The target is a minimum direct gap of 3.400 eV for Ge2SiN4 (P2_1/m), within 0.008 eV. I varied the biaxial strain in the (001) plane and calculated each setting with r2SCAN in GPAW. The runs are limited to 0, +0.5, +1 and +1.5 %.

Starting at 0 %, I got 3.558 eV. My first run sat at the very end of the available settings. Its value came out too high. So the search can only move in one direction. I ran +0.5 % next. The result is 3.511 eV. A linear estimate through the last two runs points to about +1.68 %. +1.5 % is the nearest setting available, and it gives 3.397 eV. That is within the tolerance, so the search stops here.